# Search among crystals that contain silver for a specified elastic constant C13

Calculations with PBEsol in VASP were performed for one candidate at a time, in order to identify among 15 crystals that contain silver one whose elastic constant C13 is 146 GPa, within 5 GPa.

The following table gives the formation energy of the candidates, taken from earlier calculations.

<table>
<tr><th>candidate</th><th>formation energy (eV/atom)</th></tr>
<tr><td>GaAgHg2Te4 (I-4)</td><td>−0.1818</td></tr>
<tr><td>GaAg2Au (P-6m2)</td><td>−0.0445</td></tr>
<tr><td>LiIn2AgTe4 (I-4)</td><td>−0.3994</td></tr>
<tr><td>NaAgCl2 (P4/mmm)</td><td>−1.1289</td></tr>
<tr><td>CuAgPt2 (P4/mmm)</td><td>0.0188</td></tr>
<tr><td>MgAg2C2O6 (R-3)</td><td>−1.3624</td></tr>
<tr><td>Ca2InAgSe4 (I-42m)</td><td>−1.0173</td></tr>
<tr><td>BaAgSF (P4/nmm)</td><td>−2.0849</td></tr>
<tr><td>TaNbAg2 (P4/mmm)</td><td>0.2843</td></tr>
<tr><td>YZnAgP2 (P3m1)</td><td>−0.7152</td></tr>
<tr><td>CdAg2SnTe4 (I-42m)</td><td>−0.1558</td></tr>
<tr><td>Ag2AuSn (P-3m1)</td><td>0.0408</td></tr>
<tr><td>NiAg2Rh (P4/mmm)</td><td>0.3157</td></tr>
<tr><td>GaCuAg (P3m1)</td><td>0.0177</td></tr>
<tr><td>ScAgO2 (R-3m)</td><td>−2.3479</td></tr>
</table>

For crystals that contain silver, earlier results indicate that the elastic constant C13 is mostly higher where the formation energy is higher. This was taken into account when the candidates were chosen.

The search was begun with GaAg2Au, for which 93 GPa was obtained.

This result is too low, so a candidate with a higher formation energy was taken next: NiAg2Rh, with a formation energy of 0.3157 eV/atom. It gave 144 GPa.

The search was accordingly concluded, this crystal being the one that was looked for.